The task: find, among 9 crystals that contain oxygen, a crystal whose band gap is 5.1 eV within 0.2 eV. We run PBEsol+D3 in GPAW 26.7.0, one candidate at a time. We used structures already relaxed with PBEsol and did not relax them again. Listed below is the known mean atomic mass for each of the candidates.

\begin{tabular}{lrr}
\hline
candidate & structure & mean atomic mass (u) \\
\hline
SrCO3 & R-3c & 29.53 \\
MgAlGaO4 & Imma & 26.43 \\
Al2GaInO6 & Pm & 33.45 \\
InCuO & Cmme & 64.79 \\
MgZn3O4 & P3m1 & 35.56 \\
MgCO3 & R-3c & 16.86 \\
Mg2ZnCdO4 & Pm & 36.30 \\
CaCO3 & R-3c & 20.02 \\
BaCO3 & R-3c & 39.47 \\
\hline
\end{tabular}

Among crystals that contain oxygen, a higher mean atomic mass has mostly gone with a smaller band gap in earlier results. That guides which candidate we try.

1. First up is SrCO3, which gives 4.7 eV.
2. That is too low, so the next pick has a lower mean atomic mass: MgAlGaO4, at 26.43 u. It gives 4.0 eV.
3. Against the rule of thumb, MgAlGaO4 landed further from the target. The mean atomic mass clearly is not the whole story, so we keep going. Since that is too low, we choose CaCO3, with a lower mean atomic mass of 20.02 u, and obtain 5.0 eV.

So this crystal is the one we were looking for.